Matching a chosen minimum direct gap within crystals that contain selenium

The question is which of 12 crystals that contain selenium has a minimum direct gap of 0.881 eV, to within 0.050 eV. The minimum direct gap is calculated for one candidate at a time with r2SCAN+rVV10 in VASP 6.6.1. The table below gives the mean nearest-neighbour distance of every candidate, taken from earlier calculations.

```json
[
  {"candidate": "ZrHfSe4 (P2/m)", "mean nearest-neighbour distance (Å)": 2.671},
  {"candidate": "CdHgSeS (Pmm2)", "mean nearest-neighbour distance (Å)": 2.576},
  {"candidate": "MoSe2 (P6_3/mmc)", "mean nearest-neighbour distance (Å)": 2.531},
  {"candidate": "HfSe2 (CdI2 type)", "mean nearest-neighbour distance (Å)": 2.666},
  {"candidate": "ZnCdSeS (Pmm2)", "mean nearest-neighbour distance (Å)": 2.426},
  {"candidate": "Al4Se3S (P3m1)", "mean nearest-neighbour distance (Å)": 2.412},
  {"candidate": "ScAsTeSe2 (R3m)", "mean nearest-neighbour distance (Å)": 2.729},
  {"candidate": "TiSn3SeS7 (P3m1)", "mean nearest-neighbour distance (Å)": 2.549},
  {"candidate": "Pb2SeS (Amm2)", "mean nearest-neighbour distance (Å)": 2.748},
  {"candidate": "PtSnSe2S2 (P3m1)", "mean nearest-neighbour distance (Å)": 2.535},
  {"candidate": "PtSnSe2S2 (Pm)", "mean nearest-neighbour distance (Å)": 2.476},
  {"candidate": "PtSnSe4 (P2/m)", "mean nearest-neighbour distance (Å)": 2.555}
]
```

The choice is steered by earlier results for crystals that contain selenium, in which mean nearest-neighbour distance and minimum direct gap mostly move in opposite directions, a larger mean nearest-neighbour distance going with a smaller minimum direct gap. First up is Al4Se3S, which gives 2.751 eV. Too high. Moving to a larger mean nearest-neighbour distance, we try ScAsTeSe2 (2.729 Å), which gives 0.454 eV. By a linear estimate the target sits at a mean nearest-neighbour distance of about 2.670 Å, so the next candidate is ZrHfSe4, with 2.671 Å, the nearest of those left. Result: 0.867 eV. This is the crystal we were looking for, so the search stops here.